The question is which strain along [001] under uniaxial stress gives ZrNbO4 (P4/mmm) a volume per atom of 10.35 Å³, to within 0.01 Å³. I answered it with LDA calculations in SIESTA 5.4.2. Runs are only available at 0, +0.8, +1.6 and +2.4 %.

Starting at 0 %: 10.30 Å³. Stretching a crystal usually gives it more volume. With the current value too low, that points to +1.6 %, and the run there gives 10.39 Å³. A straight line through the last two runs reaches the target at about +0.89 %. The nearest available setting is +0.8 %, which gives 10.35 Å³. That meets the target of 10.35 Å³ within the tolerance, so no further runs are needed.

Full list of runs, in the order in which they were done:

```
strain (%)  volume per atom (Å³)
0                          10.30
1.6                        10.39
0.8                        10.35
```